The task is to determine the biaxial strain in the (001) plane that brings the in-plane stress of PbZrO3 (Amm2) to 3.87 GPa ± 0.40 GPa, by calculations with PBEsol in VASP. Results can be obtained at -1.6, -0.8, +0.8 and +1.6 %, but not at intermediate settings.

The first run, at −1.6 %, gives −4.32 GPa. The current result is too low, and more stretching needs more tensile stress. This points to +0.8 % as the next setting. The run there gives 2.06 GPa.

By a linear estimate from the two most recent runs, the target lies at about +1.48 %. At +1.6 %, the nearest available setting, the result is 4.05 GPa. With the target at 3.87 GPa, the result falls within the tolerance. The search therefore stops.

The table gives every run in order of execution.

```
strain (%)  in-plane stress (GPa)
−1.6                        −4.32
0.8                          2.06
1.6                          4.05
```